Search among crystals of space group Imm2 that contain nitrogen for a specified density

Target: a density of 2.72 g/cm³, within 0.20 g/cm³, among 13 crystals of space group Imm2 that contain nitrogen. Each candidate is calculated in turn with LDA in CP2K 2026.2. Already available for all candidates is the mean atomic mass, shown below.

```
candidate	mean atomic mass (u)
Sc2AlIn2N5	41.66
GaIn4N5	59.90
Bi3N5	87.12
AlB7PN7	14.48
AlIn2AsN2	59.93
P3N5	20.37
Sc2GaIn2N5	45.93
InB7PN7	19.97
AlIn2As2N	70.08
GaIn2N3	56.90
Sc3AlN4	27.23
B3AsN2	22.56
InB3N4	25.41
```

Among crystals of space group Imm2 that contain nitrogen, a higher mean atomic mass has mostly gone with a higher density in earlier results, and the search uses this as a guide.

1. First up is P3N5, at 3.72 g/cm³.
2. With the result too high, the search moves to AlB7PN7, whose mean atomic mass is 14.48 u, a lower value. It yields 2.40 g/cm³.
3. Drawing a straight line through the last two points places the target near a mean atomic mass of 15.91 u. InB7PN7 (19.97 u) is nearest among those left and gives 3.11 g/cm³.

After three runs, the search ends without a candidate. The guiding rule and the data collected place the required mean atomic mass between 14.48 u and 19.97 u, and no remaining untried candidate lies there. Closest result: AlB7PN7, with 2.40 g/cm³.